### Searching crystals of space group Pm for a chosen Young's modulus

This search runs through 10 crystals of space group Pm, one rev-vdW-DF2 calculation in VASP at a time, until a Young's modulus of 102 GPa, within 3 GPa, turns up.

From earlier calculations, the formation energy of each candidate is known. The values are as follows.

| candidate | formation energy (eV/atom) |
|---|---|
| Mg2CdSnO4 | -1.94 |
| Ag2C2SN2O | 0.00 |
| Ge4TeSe3 | -0.19 |
| WMoTeS3 | -0.76 |
| ZrSnSe2S2 | -0.92 |
| Au2C2SN2O | 0.10 |
| HfPtSe2S2 | -0.92 |
| Li2C2SN2O | -0.75 |
| ZrPtSe2S2 | -0.91 |
| Cu2C2SN2O | -0.07 |

The search draws on a trend in earlier results for crystals of space group Pm. Those with a higher formation energy mostly show a lower Young's modulus.

For ZrPtSe2S2, the first candidate, the calculation returns 54 GPa. To raise the value, we try Mg2CdSnO4, with a formation energy of -1.94 eV/atom, which is lower. It returns 102 GPa. This crystal fits the target, and the search finishes after two runs.